Crystals of space group R3m: locating a crystal with a prescribed shear modulus

To identify a crystal with a shear modulus of 116.7 GPa (tolerance 4.0 GPa) among 13 crystals of space group R3m, MACE-MPA-0 calculations were run in MACE 0.3.16 for one candidate at a time. Previously calculated values of the mean nearest-neighbour distance for the candidates are summarised below.

```
candidate	mean nearest-neighbour distance (Å)
Cd4HgSe2S3	2.609
TiTa2Co9	2.499
Li4ZnIn2Co	2.698
Al4GaSb5	2.686
Zr3Ta4C7	2.265
MnCrTe2	2.739
GaIn4P5	2.528
Si7Sn3	2.478
In4SbP2N	2.457
MgTiNi2Bi2	2.610
MgZn2Cu2O5	1.979
ZrMoCN	2.216
Y2Sc2AlN5	2.275
```

The choice was guided by earlier results for crystals of space group R3m, in which a larger mean nearest-neighbour distance mostly went with a lower shear modulus. For MgTiNi2Bi2, the first crystal calculated, the result was 38.3 GPa. The value was below the target. A crystal with a smaller mean nearest-neighbour distance, Y2Sc2AlN5 at 2.275 Å, was calculated next and yielded 118.5 GPa. This value agreed with the target of 116.7 GPa within the tolerance, and the crystal was taken as the one sought.